# Finding a crystal with a chosen band gap among crystals of space group F-43m

The search covers 8 crystals of space group F-43m. Its aim is a band gap of 2.75 eV, within 0.20 eV. Each step is one calculation with PBEsol+U in the unnamed plane-wave code. Each candidate has a mean nearest-neighbour distance from earlier calculations. These values are collected in the table.

| candidate | mean nearest-neighbour distance (Å) |
|---|---|
| HfSiO4 | 1.6760 |
| BaSrZrTiO6 | 2.1559 |
| GdZnHgPt | 2.9336 |
| TiSiO4 | 1.6540 |
| GdAgHgPt | 2.9620 |
| ZrSiO4 | 1.6800 |
| GdMgHgPt | 2.9854 |
| SnSiO4 | 1.6625 |

For crystals of space group F-43m, the mean nearest-neighbour distance and the band gap tend to move in opposite directions. A larger mean nearest-neighbour distance usually means a smaller band gap. The search uses this pattern.

First, HfSiO4 is calculated. It gives 4.90 eV.

The target is lower. Hence BaSrZrTiO6 is tried, whose mean nearest-neighbour distance is larger at 2.1559 Å. Its value is 2.64 eV.

The result for BaSrZrTiO6 is 2.64 eV. This satisfies the target. In total, two runs were needed.